To find which of 11 crystals of four elements has a volume per atom of 26.8 Å³ within 0.5 Å³, I calculated the volume per atom for one candidate at a time with PBE+D3(BJ) in VASP. The table below gives the known mean atomic mass of each candidate.

| candidate | structure | mean atomic mass (u) |
|---|---|---|
| ZrHf3Te3Se5 | Pm | 117 |
| Ti2TeSe2S | P-3m1 | 69 |
| BiSbS2Br2 | Pmn2_1 | 92 |
| TiPtSe2S2 | C2/m | 78 |
| Li2TeH2O | Pm | 27 |
| TaWAs2Cl2 | P-6m2 | 98 |
| TiSb2H2O6 | P-3m1 | 35 |
| WMo3TeS7 | P3m1 | 69 |
| ScTaTe2S2 | P3m1 | 91 |
| W2Mo2Te5S3 | Pm | 108 |
| ZrHfNbTe6 | P3m1 | 125 |

What helps in picking candidates is that, for crystals of four elements, earlier results mostly pair a higher mean atomic mass with a larger volume per atom. I started with ScTaTe2S2, which gives 23.5 Å³. We are below the target, so I chose ZrHf3Te3Se5, which has a higher mean atomic mass (117 u). The calculation gives 26.0 Å³. Fitting a straight line to the last two results gives a mean atomic mass of about 125 u. The remaining candidate closest to that is ZrHfNbTe6 (125 u), and it comes out at 27.0 Å³. So this crystal is the one, found after three runs.